We look for a band gap of 0.574 eV, within 0.090 eV, among 12 crystals of space group Pm that contain nitrogen, calculating one candidate at a time with PBEsol in SIESTA 5.4.2. Before these calculations, the structures had been relaxed with a different method, PBE. Here are the candidates with their known mean atomic mass:

| candidate | mean atomic mass (u) |
|---|---|
| Zr2HfSi2GeN8 | 43.0 |
| Al3In2As3N8 | 40.5 |
| Y3Al3In2N8 | 43.1 |
| LuSbPNF2 | 63.3 |
| Si4GeSnN8 | 29.7 |
| V3Bi3N8 | 63.7 |
| GeSn2N4 | 52.3 |
| Al3Ga3In2N8 | 39.5 |
| Ta3Nb3C2N4 | 75.1 |
| Y3Al3Sb2N8 | 44.0 |
| NbCr2RuCN | 54.0 |
| Al2InBN4 | 29.5 |

We can use a trend from earlier results: in crystals of space group Pm that contain nitrogen, a higher mean atomic mass usually comes with a smaller band gap.

1. The calculation for V3Bi3N8, the first candidate, gives 0.302 eV.
2. The result is below the target, so we move to a lower mean atomic mass. The crystal NbCr2RuCN, at 54.0 u, gives 0.000 eV.
3. Against the rule of thumb, NbCr2RuCN took us away from the target. The mean atomic mass alone does not decide the result, so the search goes on. Since the value is too low, the next candidate has a lower mean atomic mass: Y3Al3Sb2N8 with 44.0 u, giving 0.518 eV.

This crystal meets the target within the tolerance, and the search ends after three runs.